Adjusting the pressure to reach a set change in volume per atom in CdBi2S4 (I-42d)

The pressure at which the change in volume per atom of CdBi2S4 (I-42d) attains -22.92 %, within 0.70 %, was located by means of PBE calculations in VASP. Runs are available at 2, 4, 6 and 8 GPa and at no other settings.

The search started at 4 GPa, where the value obtained was -9.01 %. As this exceeds the target and the direction of change was not yet known, we performed a further calculation at 2 GPa, which yielded -4.47 %. Since the change was in the wrong direction, the next run was placed on the other side, at 6 GPa, which yielded -22.80 %. The result is within the tolerance, and no further runs were needed. In total the search took three runs.